**The share of O replaced by S at which NbBO4 (I4_1/amd) attains a specified formation energy**

This brief records a search for the share of O replaced by S that brings the formation energy of NbBO4 (I4_1/amd) to −0.7824 eV/atom, to within 0.0600 eV/atom, using PBEsol as implemented in GPAW. Only the settings 0, 12.5, 87.5 and 100 % are accessible to the calculations.

A first calculation is made at 12.5 %, with the result −2.2674 eV/atom. This is too low. As a single run does not show which direction to take, a second run is made at 87.5 %. It gives −0.8067 eV/atom. The target is thereby reached within the tolerance, which ends the search after a total of two runs.